Using VASP 6.6.1 with PBE, the density was computed candidate by candidate to find which of 11 crystals of two elements comes to 2.761 g/cm³ within 0.300 g/cm³. The mean atomic mass is already known for every candidate and is listed below.

<table>
<tr><th>candidate</th><th>mean atomic mass (u)</th></tr>
<tr><td>SiSe2 (fluorite)</td><td>62.01</td></tr>
<tr><td>InSb (zinc blende)</td><td>118.29</td></tr>
<tr><td>BeS2 (I-42d)</td><td>24.38</td></tr>
<tr><td>Rb2Ir (cubic Laves)</td><td>121.05</td></tr>
<tr><td>CdRe2 (cubic Laves)</td><td>161.61</td></tr>
<tr><td>MoGe (P4/mmm)</td><td>84.29</td></tr>
<tr><td>GaSi3 (Cu3Au type)</td><td>38.49</td></tr>
<tr><td>ScAs4 (I4/mmm)</td><td>68.93</td></tr>
<tr><td>PtB2 (P6/mmm)</td><td>72.23</td></tr>
<tr><td>Hf2H5 (P4/mmm)</td><td>51.72</td></tr>
<tr><td>Ru2Br (rutile)</td><td>94.01</td></tr>
</table>

In earlier results for crystals of two elements, a higher mean atomic mass usually came with a higher density. Candidates were selected with this in mind.

The first candidate is MoGe, with a calculated density of 9.148 g/cm³. As the value is above the target, GaSi3 is chosen next for its lower mean atomic mass of 38.49 u, and it gives 4.071 g/cm³. A linear estimate from the last two results places the target near a mean atomic mass of 26.67 u, so BeS2, at 24.38 u the closest among those left, is calculated next. It yields 2.570 g/cm³. This matches 2.761 g/cm³ within the tolerance, and the search ends with this crystal.